### The biaxial strain in the (0001) plane at which ZnCd2Te2Se (P3m1) reaches a target density

Runs with PBEsol in Quantum ESPRESSO are used to find the biaxial strain in the (0001) plane at which ZnCd2Te2Se (P3m1) has a density of 5.79 g/cm³, to within 0.01 g/cm³. Calculations are available only at the following settings: -0.75, 0, +0.75 and +1.5 %.

The search begins at 0 %, which gives 5.73 g/cm³. Because stretching a crystal usually lowers its density, a value that is too low points the search towards -0.75 %, where the result is 5.79 g/cm³. As this falls within the tolerance, the search is complete.